I looked for the share of As replaced by Sb at which the lattice parameter c of Be2SiSnAs4 (I-4) hits 11.711 Å (tolerance 0.050 Å), using r2SCAN in VASP. Runs are only available at 0, 25, 50, 75 and 100 %.

First run at 25 %, result 11.208 Å. That falls short, and the direction isn't clear from one run. At 75 % I get 11.683 Å. Close enough to 11.711 Å, so that ends the search after two runs.